Which of 10 crystals of space group Cm that contain arsenic has a shear modulus of 29 GPa, within 3 GPa? To find out, I calculated the shear modulus of the candidates one at a time with PET-MAD-S 1.6 in UPET. The following table gives the volume per atom of the candidates, taken from earlier calculations.

```
candidate	volume per atom (Å³)
Nb2AsP	16.756
AlBSbAs	20.782
Mg6SbAs3	22.597
AlGaIn4As6	26.461
In8SbAsP6	27.065
Al3Ga3As4P2	22.002
Ga5SbAs2P2	22.798
In2BAsP2	20.907
WMoAs2P2	16.049
Ta3NbAs2P2	16.570
```

To choose the next candidate, I relied on earlier results for crystals of space group Cm that contain arsenic: those with a larger volume per atom mostly show a lower shear modulus.

I began with Ga5SbAs2P2, whose shear modulus came out as 42 GPa.

To bring the value down, the next crystal needed a larger volume per atom. I took AlGaIn4As6, with 26.461 Å³, and the result was 30 GPa.

That result identifies the crystal I was looking for, and no further candidates were examined.